### Which of the elemental crystals has the wanted elastic constant C11

Search among 8 elemental crystals for an elastic constant C11 of 144.9 GPa, tolerance 5.0 GPa. Each candidate run separately with r2SCAN+D3(BJ) in GPAW. Known from earlier runs: the mean nearest-neighbour distance of each candidate. See the table.

```
candidate,mean nearest-neighbour distance (Å)
Te (P3_121),2.8426
Cd (hcp),2.9612
As (R-3m),2.5134
Ag (bcc),2.8084
Ca (fcc),3.9066
Li (bcc),2.9726
Na (bcc),3.6108
Sr (fcc),4.2764
```

We pick using a trend seen before in elemental crystals. Those with a larger mean nearest-neighbour distance mostly have a lower elastic constant C11. The trend is not assumed beyond elemental crystals.

Cd first. Result: 138.5 GPa.

Too low a result points to a smaller mean nearest-neighbour distance, and Te, at 2.8426 Å, is calculated next, yielding 31.7 GPa.

Te moved away from the target, against the rule of thumb. So mean nearest-neighbour distance is not all that counts. Search continues. Under target, so smaller mean nearest-neighbour distance next. Candidate As, mean nearest-neighbour distance 2.5134 Å. Result: 146.3 GPa.

This crystal is the one we wanted. Search done after three runs.